A numerical search through films that contain bismuth for a wanted ionisation energy

Which of 10 films that contain bismuth has an ionisation energy of 4.490 eV, within 0.050 eV? I calculate the ionisation energy candidate by candidate with PBE in Quantum ESPRESSO 7.5.

From earlier calculations I already have the mean nearest-neighbour distance for every candidate:

| candidate | crystal structure | film | mean nearest-neighbour distance (Å) |
|---|---|---|---|
| In6BiSb3P2(11-20) | – | 7 Å, P at the surface | 2.748 |
| Li3Bi(0001) | – | 8 Å, Li at the surface | 2.728 |
| BaHfBiSb(11-20) | R3m | 4.4 Å | 3.011 |
| CaMg2Bi2(11-20) | P-3m1 | 7.2 Å | 2.977 |
| BiF3(100) | Pnma | 9.8 Å | 2.185 |
| LaBiS3(11-20) | P3m1 | 6.9 Å | 2.640 |
| NaBiSeS(100) | Pmn2_1 | 8.4 Å | 2.810 |
| In6BiSb3As2(11-20) | – | 7 Å, As at the surface | 2.803 |
| Ga5BiSb4(11-20) | R3m | 6.6 Å | 2.697 |
| CaZrBi2(11-20) | R-3m | 8.6 Å | 2.986 |

Among films that contain bismuth, a larger mean nearest-neighbour distance has mostly gone with a lower ionisation energy in earlier results. I let this guide my choice.

The first candidate is CaMg2Bi2(11-20), which gives 4.241 eV. The last value is too low. I continue with NaBiSeS(100), whose mean nearest-neighbour distance of 2.810 Å is smaller, and get 4.514 eV. The result is close enough to 4.490 eV, so this crystal is my answer.